Determination of the biaxial strain in the (001) plane that yields a target maximum atomic spin moment in Fe3Ni3Se8 (C2/m)

We determine the biaxial strain in the (001) plane at which the maximum atomic spin moment of Fe3Ni3Se8 (C2/m) reaches 0.45 μB to within 0.01 μB, using LDA calculations performed with the unnamed plane-wave code. The available runs are restricted to settings of -4.5, -3, -1.5 and 0 %.

The search starts at 0 % and returns 0.69 μB. A result that is too high at the outermost setting leaves only one direction open. The subsequent run therefore used -3 %, for which the value was 0.54 μB. A linear estimate based on the last two runs places the target near -4.8 %. The closest available setting is -4.5 %, which yields 0.44 μB. The result agrees with the target of 0.45 μB within the tolerance, which concludes the search.